**Adjusting pressure to reach a chosen lattice parameter a in La2LuAl3O9 (Cmmm)**

Goal for La2LuAl3O9 (Cmmm): find the pressure that gives a lattice parameter a of 5.253 Å, to within 0.002 Å. Runs are done in VASP 6.6.1 at the r2SCAN level. Runs can be done only at 0, 1.5, 3 and 6 GPa.

Beginning with 0 GPa, the value comes out at 5.298 Å.

Pressure usually shortens the lattice parameters. With the value too high, that points to 1.5 GPa as the next setting. Result: 5.287 Å.

A straight line through the last two runs reaches the target at about 6.1 GPa. The nearest available setting is 6 GPa, which gives 5.253 Å.

This meets the target of 5.253 Å. Search ends.

All runs described above are listed below in the order they were made.

```
pressure (GPa)  a (Å)
0               5.298
1.5             5.287
6               5.253
```